# Picking one of the crystals of three elements by its band gap

There are 11 crystals of three elements to choose from. The target is a band gap of 3.107 eV, with a tolerance of 0.200 eV. The candidates are calculated one after another with r2SCAN+D3(BJ) in GPAW. These calculations start from structures that had already been relaxed with PBE. The table below shows the known mean atomic mass of each candidate.

```
candidate  structure  mean atomic mass (u)
Zn2TeSe         P3m1                    84
LiInF4          R-3m                    33
Mg3ZnO4         Imm2                    25
ZnGeCl6          R-3                    44
Ga2InN3       Cmc2_1                    49
GaInSb2        P-4m2                   107
Al2AsN          P3m1                    36
ZnCd3Se4       P-43m                    90
NaAsF4          R-3m                    29
NaSbF4          R-3m                    37
ZnSnCl6          R-3                    50
```

Among crystals of three elements, a higher mean atomic mass mostly goes with a smaller band gap. This is known from earlier results. It helps us choose the next candidate.

First, ZnGeCl6 is calculated. The result is 1.742 eV.

The last result is below the target. So I looked for a lower mean atomic mass. Mg3ZnO4 has a mean atomic mass of 25 u and gives 2.999 eV.

The target of 3.107 eV is met within the tolerance. The search over crystals took two runs.